Finding the biaxial strain in the (001) plane that gives HfTi2WSi4 (Pm) a chosen volume per atom

The question now is at which biaxial strain in the (001) plane the volume per atom of HfTi2WSi4 (Pm) reaches 15.30 Å³, to within 0.04 Å³. I answer it with PBEsol calculations in VASP. For this question I work with the settings -3, -1.5, 0, +1.5 and +3 % only, because those are the ones at which a run can be done.

To start, I take 0 % and get 14.85 Å³.

I have a value that is too low. Because stretching a crystal usually gives it more volume, the next setting to try is +1.5 %, and it yields 15.09 Å³.

From a straight line through the two latest points I estimate about +2.8 %. So I run at +3 %, the nearest setting available, and find 15.32 Å³.

The result lies within the tolerance of the target, so I am done after three runs.